I looked for the biaxial strain in the (0001) plane at which WPb2 (P6_222) has a density of 14.742 g/cm³, allowing 0.030 g/cm³ either way, using PET-MAD-S 1.6 in UPET 0.3.1. As it stands, we can compute results at -2, -1, 0, +1 and +2 % and at no other settings.

The first run, at -1 %, gave 15.115 g/cm³. With the result too high, I relied on the fact that stretching a crystal usually lowers its density. That points towards 0 %, which gave 14.935 g/cm³. Drawing a straight line through the last two results, one arrives at about +1.1 %. The closest setting available is +1 %, and it gave 14.762 g/cm³. As this is within the tolerance, no further runs were needed. The search took three runs in total.